## Lu2S3 (R-3c): setting the density by share of S replaced by O

For Lu2S3 (R-3c), the density depends on share of S replaced by O. Which value gives 8.51 g/cm³, within 0.20 g/cm³? MACE-MPA-0+D3(BJ) calculations in MACE 0.3.16 decide. The choice of settings is fixed. Calculations can be done at 0, 16.7, 66.7, 83.3 and 100 %, and at no other values.

We start at 83.3 %. The result is 9.14 g/cm³. That is too high. One run does not show which way to go. So a second run follows at 100 %. It gives 9.91 g/cm³. The linear estimate from the last two runs is 70 %. Nearest to that is 66.7 %, which gives 8.56 g/cm³. It meets the tolerance. In total the search took three runs.